I tried to identify which of 9 crystals of space group P3m1 has a minimum optical phonon frequency matching 44.8 cm⁻¹ within 2.0 cm⁻¹. For this I ran PET-MAD-S 1.6 calculations in UPET 0.3.1, one candidate at a time.

From earlier calculations, I already knew the volume per atom of each candidate. These values are listed here:

```
candidate,volume per atom (Å³)
LuZnAgP2,18.644
SiGe5,22.405
Mg5HgTe4Se2,31.468
Al2InBi3,34.245
VW3CN3,9.893
ZrTa5CN5,10.932
Al5In3Sb8,31.467
In2PN,20.275
AlGaTlSb3,31.798
```

Since earlier results for crystals of space group P3m1 show that a larger volume per atom mostly means a lower minimum optical phonon frequency, I used the volume per atom to decide where to look next.

1. For VW3CN3, the first candidate, I got a minimum optical phonon frequency of 76.1 cm⁻¹.
2. The value was too high. I therefore picked SiGe5, with a larger volume per atom of 22.405 Å³, and got 56.7 cm⁻¹.
3. I drew a straight line through my last two results, which reaches the target at a volume per atom of roughly 30.080 Å³. I therefore chose Al5In3Sb8, whose volume per atom is 31.467 Å³, and got 20.9 cm⁻¹.

In the end, the search gave no crystal in the range I needed. My results and the search rule placed the wanted volume per atom between 22.405 Å³ and 31.467 Å³, and none of the candidates still open to me has a value there. The nearest result I obtained belongs to SiGe5, with 56.7 cm⁻¹.